**Selecting crystals that contain hafnium by their band gap**

We looked for a band gap of 2.94 eV, within 0.10 eV, among 12 crystals that contain hafnium. One candidate at a time was calculated with r2SCAN in VASP. All structures were first relaxed with PBE, a method other than the one used here. The candidates and their known mean atomic mass are listed below.

```
candidate       structure  mean atomic mass (u)
HfTiO4               P2_1                  48.4
HfPd4Si              Pmmn                 105.4
HfTiSe4                Pm                  90.4
ZrHfMo2O8            C222                  49.1
ZrHf2TiO8            C222                  52.0
Ba3Hf2SnO9         P4/mmm                  68.8
ZrHf2TiO8              P1                  52.0
HfWSi2             P4/mmm                 104.6
HfTiPb2O6            I4mm                  73.7
HfNiGe2            Pmc2_1                  95.6
Hf4TiSiGeSnO16       Pmmm                  51.6
Ba2Hf2N3F3           P4mm                  73.1
```

The search is guided by a trend seen in earlier results for crystals that contain hafnium. In these, a higher mean atomic mass is mostly accompanied by a smaller band gap.

The first candidate was HfTiSe4, with a band gap of 0.62 eV. The value was too low. The next candidate, ZrHf2TiO8 (P1), has a lower mean atomic mass of 52.0 u, and it gave 3.58 eV. Since the value was above the target, we chose a crystal with a higher mean atomic mass. The choice was Ba3Hf2SnO9, at 68.8 u, which gave 2.93 eV. It is therefore the crystal that was looked for. The search required three runs.